Exercise: find the thickness of a film with (100) faces for which the mean nearest-neighbour distance of Cu2Pt (C2/m) equals 2.49 Å to within 0.01 Å. We use PET-MAD-S 1.6, as implemented in UPET. The allowed settings are 4, 7.9, 11.9 and 15.8 Å, and no others.

We begin at 15.8 Å. The result is 2.55 Å. The first setting lies at the end of the range. Its value is too high. So the search continues on the one side that is left, with 7.9 Å. This gives 2.52 Å.

We are closer, but still short of the target. We push on to 4 Å and get 2.49 Å. This lies within the tolerance, so we are done.